The question was which of 10 crystals that contain cadmium had a density of 6.30 g/cm³, within 0.10 g/cm³. The density was calculated with PET-MAD-S 1.6 in UPET, one candidate at a time.

The values of the mean atomic mass, known in advance for each candidate, are collected below.

```
candidate       structure  mean atomic mass (u)
LaCd            CsCl type                125.66
HgCdTe2            Pmn2_1                142.05
AlCdS2Cl             P2/m                 47.79
Zn5CdTe3Se3          P31m                 88.25
KCdCO3F             P-6m2                 32.93
KYCdAs2            Cmc2_1                 78.05
Mg2Cd        antifluorite                 53.67
CaCd3O4             Pm-3m                 55.16
In2CdTe4               P1                121.78
Mg3CdHgSe5           Imm2                 78.08
```

For crystals that contain cadmium, earlier work had found that the density tended to be higher when the mean atomic mass was higher. This served as a guide in choosing candidates. The first crystal calculated was KYCdAs2. Its density came out at 4.83 g/cm³. This was too low, so a crystal with a higher mean atomic mass was taken next: LaCd, whose mean atomic mass was 125.66 u. It gave 6.93 g/cm³. By a linear estimate through the last two results, the target lay at a mean atomic mass of about 111.38 u. Of those not yet calculated, In2CdTe4, at 121.78 u, came closest. It gave 5.61 g/cm³. After three runs, the search was brought to a close with no crystal found. The results gathered up to that point, read according to the guiding rule, placed the mean atomic mass of the sought crystal between 121.78 u and 125.66 u. No remaining candidate had a value in that interval, and the closest result had been 6.93 g/cm³ for LaCd.